# The density of states near the Fermi level of HfB2 (P6/mmm) as a function of thickness of a film with (10-11) faces

The study seeks the thickness of a film with (10-11) faces at which HfB2 (P6/mmm) has a density of states near the Fermi level of 0.164 states/eV per atom, within 0.006 states/eV per atom. We run PBEsol in the unnamed plane-wave code to find it. Runs are available at 6.4, 10.6, 14.9 and 19.2 Å and at no other setting.

We start at 14.9 Å and obtain 0.184 states/eV per atom. Too high so far. Lacking a direction from a single run, we calculate at 10.6 Å and obtain 0.254 states/eV per atom. Since the result moves away from the target, we turn to the other side and run at 19.2 Å, which gives 0.161 states/eV per atom. The value is close enough to the target, so the search concludes after three runs.